Calculations with LDA in GPAW are used to search 11 crystals that contain germanium for an elastic constant C11 of 284.41 GPa, within 9.00 GPa. One candidate is calculated at a time. Earlier calculations provide the formation energy for each candidate. These values are given in the following table.

```
candidate,formation energy (eV/atom)
GeTe (rock salt),-0.0902
MoSiGe (I4mm),-0.3910
TiNiGe (half-Heusler),-0.7849
TiPdGe (half-Heusler),-0.6928
VSiGe (I4mm),-0.3306
LiAlGe (half-Heusler),-0.3281
Ge3C (P-4m2),0.5394
ZnGeP2 (I-42d),-0.2217
SrGeO3 (cubic perovskite),-2.6105
SiGe3 (P-4m2),0.0119
GeS (rock salt),-0.3700
```

For crystals that contain germanium, earlier results indicate that the elastic constant C11 is mostly lower where the formation energy is higher. This trend is used to select the next candidate.

The first candidate is Ge3C, whose elastic constant C11 comes out as 192.13 GPa.

With the result too low, a candidate with a lower formation energy is selected, namely LiAlGe at -0.3281 eV/atom. It yields 126.83 GPa.

The value for LiAlGe departs from the target in the direction opposite to that expected. Factors other than the formation energy are therefore involved. The search is continued. To raise the result, the next crystal has a lower formation energy: SrGeO3, at -2.6105 eV/atom. Its calculation gives 367.12 GPa.

Since the result exceeds the target, the next candidate should have a higher formation energy. This is TiNiGe (-0.7849 eV/atom), which gives 286.45 GPa.

This is the crystal in question, and no further candidates are examined.